Task: search 10 crystals that contain carbon for a minimum direct gap of 3.675 eV within 0.100 eV, running r2SCAN+D3(BJ) in VASP 6.6.1 for one candidate at a time. A separate method, r2SCAN, was used to relax the structures first. The table below lists the mean atomic mass of each candidate, known in advance.

| candidate | structure | mean atomic mass (u) |
|---|---|---|
| SiC | P3m1 | 20 |
| RbCaCO3F | P-6m2 | 29 |
| SiC7 | P3m1 | 14 |
| CdCO3 | R-3c | 34 |
| CaC2 | rutile | 21 |
| CN | Pnnm | 13 |
| RbZnCO3F | P-6m2 | 33 |
| RbCdCO3F | P-6m2 | 40 |
| RbHgCO3F | P-6m2 | 52 |
| CaCO3 | Pnma | 20 |

Earlier results for crystals that contain carbon show mean atomic mass and minimum direct gap mostly moving in opposite directions: a higher mean atomic mass, a smaller minimum direct gap. The next candidate is chosen accordingly.

Calculating CN first yields a minimum direct gap of 4.954 eV.

Since the value is too high, CaC2 follows, its mean atomic mass being higher at 21 u. It yields 2.813 eV.

The result is below the target, so we move to a lower mean atomic mass and take SiC, at 20 u. Result: 3.340 eV.

Since the value is too low, SiC7 follows, its mean atomic mass being lower at 14 u. It yields 3.712 eV.

This is the one looked for. It agrees with 3.675 eV within the tolerance.